Using PBEsol in SIESTA, I searched for the strain along [010] under uniaxial stress that gives Ta2O5 (Cmmm) a minimum direct gap of 2.704 eV, within 0.007 eV. Runs were possible only at -1.5, -0.75, 0, +0.75 and +1.5 %, so the answer is limited to these settings.

At 0 %, the first result is 2.690 eV.

The result lies below the target, but the direction is not yet clear from one run, so I try -0.75 %. That gives 2.655 eV.

The direction was wrong. At +1.5 %, on the other side, I get 2.760 eV.

I next take +0.75 %, between 0 % and +1.5 %, since the target lies between their results. This gives 2.725 eV.

I could not find a setting within the tolerance. 0 % and +0.75 % are adjacent settings whose results bracket 2.704 eV, yet both miss it. 0 % comes closest, at 2.690 eV. Interpolating linearly between them puts the target at about +0.30 %.

The table below lists all runs described above, in the order I made them.

| strain (%) | minimum direct gap (eV) |
|---|---|
| 0 | 2.690 |
| -0.75 | 2.655 |
| 1.5 | 2.760 |
| 0.75 | 2.725 |